The biaxial strain in the (001) plane at which Al8Cu2PtRu (C222) has a mean nearest-neighbour distance of 2.5142 Å (tolerance 0.0010 Å) is determined from a series of LDA calculations with SIESTA 5.4.2. Calculations are available only at -2.25, -1.5, -0.75 and 0 %.

The search begins at 0 % with a result of 2.5222 Å. The result is too high. The next setting, -0.75 %, was taken on the side indicated by the fact that stretching a crystal usually moves its atoms apart. It gave 2.5137 Å. The deviation from the target 2.5142 Å is within the tolerance, so the search stops here. An interpolated estimate of the setting for exactly 2.5142 Å is -0.706 %.